At what strain along [100] under uniaxial stress does TaGaNi3Cu3 (Pmmm) reach a density of states near the Fermi level of 0.965 states/eV per atom, within 0.004 states/eV per atom? Calculations with PBE+SOC in VASP 6.6.1 can answer that, as follows. Before these calculations, the structures had been relaxed with a different method, PBEsol. Only the following settings can be run: -2.4, -1.6, -0.8 and 0 %.

The first run, at -2.4 %, gives 1.052 states/eV per atom. The first run used a setting at one end of the range, and its value came out too high. That leaves only the settings on one side, so the next run uses -0.8 %. It gives 0.995 states/eV per atom. Drawing a straight line through the last two points puts the target near +0.04 %. I used 0 %, the closest available setting, and got 0.964 states/eV per atom. That falls within the tolerance around the target, which ends the search.